This search targets a static permittivity of 11.63 (within 0.10) for AlP (zinc blende), varying the share of Al replaced by Ga. All runs use PBE in VASP 6.6.1. Runs can be performed at 0, 25, 50, 75 and 100 %, but not at any intermediate setting.

We start at 0 %, which gives 10.41. The first run used an end setting of the range and gave a value that is too low, so only settings on one side remain. We therefore continue with 50 %, which gives 11.63. That result meets the target of 11.63 within the tolerance, and we stop after two runs.